Using VASP 6.6.1 and PBEsol, we look for the biaxial strain in the (001) plane at which the calculated band gap of Ba4Ti5PbO15 (P4/mmm) equals 1.71 eV, allowing a deviation of 0.01 eV. Before these calculations, all structures were relaxed with a different method, PBE. The calculations in this exercise can only be run at the following settings: 0, +0.75, +1.5 and +2.25 %.

As a starting point we take +1.5 %, and the result is 1.63 eV. The value lies below the target. Since one run does not show the direction, we try +0.75 % next, which gives 1.67 eV.

Fitting a straight line through the last two runs, we expect the target at about 0.00 %, so the next run is at 0 %, the nearest possible setting. It gives 1.70 eV. The result is within the accepted tolerance, so we can stop.